Search among crystals of space group P4/mmm that contain tungsten for a prescribed Young's modulus

r2SCAN calculations in the unnamed code are used to identify, among 14 crystals of space group P4/mmm that contain tungsten, a crystal whose Young's modulus equals 195 GPa within 10 GPa. One candidate is calculated at a time. Below, the candidates are given with the formation energy known from earlier calculations.

| candidate | formation energy (eV/atom) |
|---|---|
| TiTaW2 | 0.013 |
| WMoSi2Ge2 | −0.171 |
| TiIr2W | −0.570 |
| TaAl5CuW | −0.185 |
| Ta2PtW | −0.304 |
| AlIr2W | −0.661 |
| Al5RhW2 | −0.145 |
| Ta3Ru2W | −0.332 |
| TiAlW2 | 0.041 |
| Nb5Cr4W | 0.153 |
| Al5CuRuW | −0.347 |
| PtWMo2 | −0.048 |
| TaNbW2 | −0.065 |
| TaWC2 | −0.243 |

Earlier results for crystals of space group P4/mmm that contain tungsten show that a higher formation energy mostly goes with a lower Young's modulus, and this trend is used to guide the choice of candidates.

1. Calculation of the first candidate, Al5RhW2, gives 216 GPa.
2. Since this result is too high, a crystal with a higher formation energy is selected next: TaNbW2, with −0.065 eV/atom, which gives 195 GPa.

This crystal is therefore the one sought, and the search was ended after two runs.